There are 8 crystals of space group Fm-3m that contain oxygen to choose from. The target is an effective electron mass of 0.47 mₑ, with a tolerance of 0.01 mₑ. The candidates are calculated one after another with LDA in FLEUR. The atomic positions and cells were relaxed with PBEsol beforehand. Earlier calculations provide the minimum direct gap of all candidates. These values are listed below.

| candidate | minimum direct gap (eV) |
|---|---|
| Ba2AlSbO6 | 1.49 |
| NaTi2BiO6 | 1.69 |
| Ba2TiPbO6 | 1.62 |
| LaNbPb2O6 | 1.54 |
| Ca2AlSbO6 | 2.65 |
| K2TaSbO6 | 2.58 |
| SrCaSn2O6 | 1.47 |
| Ba2TiSnO6 | 3.00 |

We use a trend to guide the search. For crystals of space group Fm-3m that contain oxygen, earlier results link a larger minimum direct gap to a larger effective electron mass in most cases.

1. The search begins with Ba2AlSbO6. Its effective electron mass is 0.25 mₑ.
2. This is too low. The next choice is Ba2TiSnO6, which has a larger minimum direct gap of 3.00 eV. Its result is 0.47 mₑ.

The result lies within the tolerance. This crystal is the answer, found after two runs.